### A target mean nearest-neighbour distance among crystals that contain oxygen

Among 11 crystals that contain oxygen, which reaches a mean nearest-neighbour distance of 1.89 Å to within 0.02 Å? Calculations with the unnamed plane-wave code at the PBE level, one crystal at a time, decide it.

Candidates and their mean atomic mass, known beforehand:

<table>
<tr><th>candidate</th><th>mean atomic mass (u)</th></tr>
<tr><td>ZrHf2SnO8 (Cm)</td><td>57.9</td></tr>
<tr><td>ScBiO3 (I4/mcm)</td><td>60.4</td></tr>
<tr><td>Zn2Cd2GePbO8 (Pmm2)</td><td>54.5</td></tr>
<tr><td>BaSrHfRuO6 (F-43m)</td><td>60.1</td></tr>
<tr><td>Sr2TaBiO6 (P4/mmm)</td><td>66.1</td></tr>
<tr><td>SiO2 (P3_121)</td><td>20.0</td></tr>
<tr><td>Cr3WO8 (Pm)</td><td>39.0</td></tr>
<tr><td>KHf2AlO6 (Fm-3m)</td><td>51.9</td></tr>
<tr><td>Fe2P3H3O9 (P6_3/m)</td><td>20.7</td></tr>
<tr><td>LiGaO2 (R-3m)</td><td>27.2</td></tr>
<tr><td>GdSc4In3O12 (P3m1)</td><td>43.7</td></tr>
</table>

Among crystals that contain oxygen, a higher mean atomic mass has mostly gone with a larger mean nearest-neighbour distance in earlier results. The choice follows this. First up is SiO2: 1.63 Å. Since the value is too low, we pick Cr3WO8 with its higher mean atomic mass (39.0 u) and obtain 1.90 Å. That matches 1.89 Å within tolerance, and this crystal is the one looked for, found after two runs.